The question addressed here is what strain along [100] under uniaxial stress gives TaNb3P4 (C2) a volume per atom of 15.473 Å³, to within 0.020 Å³. Each step is a calculation with PET-OMAD-S, carried out in UPET. The available settings are limited to -2, -1, 0, +1 and +2 %.

A first calculation at 0 % returns 15.538 Å³. The value so far is too high. Since stretching a crystal usually gives it more volume, the next run used -1 %, which gave 15.463 Å³. The result falls within the tolerance, which completes the search. Between the runs, an interpolated estimate for exactly 15.473 Å³ is -0.87 %.